# Screening crystals that contain gallium for a given Debye temperature

Among 14 crystals that contain gallium, a crystal is sought whose Debye temperature is 329.4 K ± 10.0 K. Candidates are calculated one by one with SevenNet-0 in SevenNet 0.13.0. For each candidate, the volume per atom is available from earlier calculations. The values are these:

\begin{tabular}{lrr}
\hline
candidate & structure & volume per atom (Å³) \\
\hline
AlGaCoRu & P4mm & 12.8 \\
GaN & rock salt & 9.8 \\
GaIn3Sb4 & P-43m & 34.9 \\
Ba3VGa3Si2O14 & P321 & 14.3 \\
Mg3GaN & Pm-3m & 16.4 \\
Ga5InAs5P & P1 & 24.1 \\
MnGaNiRh & Pmmm & 13.4 \\
GaIn5As5P & Cm & 28.0 \\
ScAlGa4In2O12 & P1 & 12.0 \\
Li2Ga2SeS3 & C2 & 21.4 \\
Ga3CoCu & P3m1 & 14.5 \\
Lu2AlGaO6 & Cm & 12.1 \\
GaBP2 & R3m & 15.6 \\
Al3GaSbAs2P & Pm & 24.1 \\
\hline
\end{tabular}

For crystals that contain gallium, earlier results indicate that the Debye temperature is mostly lower where the volume per atom is larger. The search uses this as a guide.

Run 1: GaIn3Sb4, 156.3 K.

The result falls short of the target. The next candidate has a smaller volume per atom: Ga5InAs5P (24.1 Å³), giving 260.6 K.

A linear estimate gives about 17.0 Å³ for the volume per atom required. Among the candidates not yet calculated, Mg3GaN is closest at 16.4 Å³. Its result is 330.6 K.

This crystal is the one sought, and the search ends after three runs.